This search determines which of 14 crystals with the rock-salt structure reaches a band gap of 3.820 eV within 0.400 eV. The band gap is obtained with TASK in GPAW, for one candidate per run. The geometries are those obtained from an earlier relaxation with PBEsol. The following table gives the mean atomic mass of every candidate, which is available in advance.

```
candidate	mean atomic mass (u)
CaSe	60
LiF	13
PbTe	167
CsF	76
BaSe	108
SrS	60
BaO	77
NaF	21
KF	29
KI	83
RbF	52
TlBr	142
CdS	72
ZnO	41
```

Earlier results for crystals with the rock-salt structure show that those with a higher mean atomic mass mostly have a smaller band gap. This guides the choice of candidates.

Starting with PbTe, the calculation yields a band gap of 1.577 eV. Since the value falls short of the target, the search moves to a lower mean atomic mass. TlBr, at 142 u, gives 3.704 eV. This crystal is the one sought, and the search ends.